The question was which of 8 crystals of space group P-4m2 would reach a band gap of 0.660 eV, to within 0.100 eV. To answer it, the band gap was calculated for one candidate after another with PBE, using FLEUR. Before these calculations, all structures had been relaxed with PBEsol. The mean atomic mass of each candidate was already known and is listed in the following table.

```
candidate,mean atomic mass (u)
ZrTiO4,33.8
ScGaP2,44.2
MgZnSe2,61.9
Al2SbP,51.7
Hg2SeS,128.1
ScZnTlC2,67.7
FeCoN2,35.7
GaAlN2,31.2
```

Earlier results showed a trend for crystals of space group P-4m2: those with a higher mean atomic mass mostly had a smaller band gap. This guided which candidate was tried. The first calculation was for ScGaP2, and the result was 0.856 eV. Because the result was too high, the search turned to a higher mean atomic mass. Al2SbP, with a mean atomic mass of 51.7 u, gave 0.624 eV. The result was within the tolerance, so this crystal was the one looked for.